At which biaxial strain in the (001) plane does the volume per atom of TiNbSi4 (C2/m) come to 15.13 Å³, within 0.04 Å³? This is determined from MACE-MPA-0 calculations carried out in MACE 0.3.16. Calculations can be carried out only at -1.5, 0, +1.5 and +3 %.

The search begins at 0 %, where the value is 14.63 Å³. The current value is too low. It is known that stretching a crystal usually gives it more volume. The search therefore moves to +1.5 %, which yields 14.88 Å³. The straight line through the two most recent results meets the target at roughly +3.0 %. At +3 %, the nearest setting that can be used, the calculation gives 15.14 Å³. This value meets the target of 15.13 Å³ within the tolerance, and no further run is needed.

The following table collects all runs described above, in chronological order.

| strain (%) | volume per atom (Å³) |
|---|---|
| 0 | 14.63 |
| 1.5 | 14.88 |
| 3 | 15.14 |